Among 10 crystals that contain titanium, which one reaches a formation energy of -1.716 eV/atom, to within 0.060 eV/atom? Candidates are calculated one by one with PET-MAD-S 1.6 in UPET. For each candidate, the table below lists the volume per atom from earlier calculations.

| candidate | volume per atom (Å³) |
|---|---|
| TiTa2Si6 (C222) | 14.100 |
| Ti2Pb2P3Cl3 (P-6m2) | 20.985 |
| ScTiN2 (Pmmn) | 10.359 |
| TiAgIrRu (P3m1) | 15.150 |
| ZrTi3N4 (R-3m) | 10.180 |
| Ti8Si7Ge (Fmmm) | 14.690 |
| ZrTi2WSi8 (Amm2) | 14.591 |
| TiAl2Rh (P3m1) | 15.349 |
| Ti2NbGe6 (C222) | 15.863 |
| HfTiNbN3 (P3m1) | 10.699 |

For crystals that contain titanium, earlier results suggest that a larger volume per atom mostly goes with a higher formation energy, and the choice of candidates follows this.

1. I start with ScTiN2, which gives -2.115 eV/atom.
2. The result is below the target. I turn to a crystal with a larger volume per atom, TiTa2Si6 (14.100 Å³), which gives -0.491 eV/atom.
3. A straight line through the last two results puts the target at a volume per atom of about 11.278 Å³. Of those left, HfTiNbN3 comes nearest (10.699 Å³). It gives -1.695 eV/atom.

The search is complete after three runs, since this crystal is the one that was looked for.